Selection of a crystal by formation energy from crystals that contain zirconium

Which of 9 crystals that contain zirconium has a formation energy of −2.9870 eV/atom, within 0.1000 eV/atom? We calculated the formation energy with r2SCAN in the unnamed code, one candidate at a time. The following table gives the known mean atomic mass of each candidate.

```
candidate,structure,mean atomic mass (u)
ZrTa2C3,P2/m,81.53
ZrSiGeSnO8,Imm2,36.55
Zr2Si3GeO12,P2,29.52
ZrSiO4,P-3m1,30.55
ZrNi6Si3Ge3,P-6m2,57.35
ZrHfTi2O8,P2,41.12
ZrZnN2,P3m1,46.15
ZrHfTiN3,Imm2,59.93
ScZrHg6,P-6m2,167.47
```

Earlier results for crystals that contain zirconium show that those with a higher mean atomic mass mostly have a higher formation energy. This trend was used to guide the choice among the candidates. The calculation for ZrTa2C3, taken first, gives −0.8666 eV/atom. As the result exceeds the target, we turned to a crystal with a lower mean atomic mass, namely Zr2Si3GeO12 (29.52 u), which yields −2.9596 eV/atom. This agrees with the target of −2.9870 eV/atom within the tolerance, so this crystal is the one sought, identified after two runs.